### Screening films with (010) faces for a target ionisation energy

We are given 9 films with (010) faces and wish to find one whose ionisation energy lies within 0.08 eV of 5.70 eV. The ionisation energy is computed for a single candidate at a time, with HSE06@PBE in GPAW 26.7.0. It should be borne in mind that the atomic positions and cell shapes come from a prior relaxation with PBE. From earlier calculations, the band gap of each candidate is already known, as listed below.

| candidate | crystal structure | film | band gap (eV) |
|---|---|---|---|
| BaSeS(010) | Cc | 9.9 Å | 2.24 |
| Zr2WO6(010) | – | 8 Å, W at the surface | 2.75 |
| ZnGeN2(010) | Pna2_1 | 16.2 Å | 2.84 |
| TaNO(010) | P2_1/c | 5.1 Å | 1.80 |
| TaNbO5(010) | P2_1/m | 5.8 Å | 4.30 |
| AlGaInAs3(010) | Cm | 6.2 Å | 1.07 |
| Zn4TeSeS2(010) | Cm | 8.1 Å | 2.96 |
| GaAl3N4(010) | Cm | 7.9 Å | 3.62 |
| AlGa4As5(010) | Cm | 4.1 Å | 2.29 |

Previous results for films with (010) faces suggest that a larger band gap generally accompanies a higher ionisation energy. The choice of candidate is guided by this.

The first candidate is Zn4TeSeS2(010), whose ionisation energy comes out at 6.38 eV. To bring the value down, we move to BaSeS(010), whose band gap of 2.24 eV is smaller. Its result is 4.99 eV. Drawing a straight line through the two most recent results, we expect the target near a band gap of 2.61 eV. The closest remaining candidate is Zr2WO6(010), at 2.75 eV, which yields 6.12 eV. The straight line through the last pair of results reaches the target at a band gap of about 2.56 eV. We therefore take AlGa4As5(010), whose band gap is 2.29 eV, and find 5.71 eV. With this result we have found the crystal sought, and the search ends.